**A crystal with a set Fermi velocity, sought among crystals that contain tungsten**

Target: a Fermi velocity of 3.745 ×10⁵ m/s, within 0.100 ×10⁵ m/s, among 9 crystals that contain tungsten. Each candidate is calculated in turn with PW91 in ABINIT 10.8.3. A separate PBE relaxation preceded these calculations. Each candidate's mean atomic mass is known from the start. The values are as follows.

```
candidate  structure  mean atomic mass (u)
WMo2            Fmmm                   125
TiW             R-3m                   116
WMo             Cmmm                   140
VW              Cmmm                   117
TiWCN            R3m                    64
TiW           P4/mmm                   116
VW              R-3m                   117
TiW        CsCl type                   116
TaW             Cmmm                   182
```

Previous results for crystals that contain tungsten indicate that a higher mean atomic mass mostly comes with a higher Fermi velocity. Candidates were chosen with this in mind. The search starts with VW (Cmmm), for which a Fermi velocity of 4.928 ×10⁵ m/s is obtained. The result is too high, so a crystal with a lower mean atomic mass is taken next: TiW (R-3m), with 116 u. It gives 3.724 ×10⁵ m/s. This crystal meets the target. The search was completed in two runs.